# Selecting from crystals of space group R-3m by volume per atom

Sought is the one among 11 crystals of space group R-3m whose volume per atom equals 23.9 Å³ within 1.0 Å³. Each candidate is calculated in turn with MACE-MPA-0+D3(BJ) using MACE.

The following table lists the known mean atomic mass of every candidate.

```
candidate,mean atomic mass (u)
Bi3SbS6,94.11
ScZn2Ga3O8,36.63
Sc3Zn2GaO8,33.10
Bi3SbTe6,151.43
Mg3Zn2O5,28.37
Na2BrCl,40.33
PbI2,153.67
Al4InN5,29.28
YScAl2N4,30.48
CaZn3O4,37.53
Bi3SbSe6,122.25
```

In earlier results for crystals of space group R-3m, those with a higher mean atomic mass were mostly the ones with a larger volume per atom. This is used to pick the next candidate. First comes Al4InN5, whose volume per atom comes out as 9.1 Å³. Since the result is too low, the next candidate has a higher mean atomic mass. Bi3SbS6, with 94.11 u, gives 25.3 Å³. With the value above the target, Na2BrCl is tried next for its lower mean atomic mass of 40.33 u. The result is 23.8 Å³. After three runs, Na2BrCl gives 23.8 Å³, which meets the target.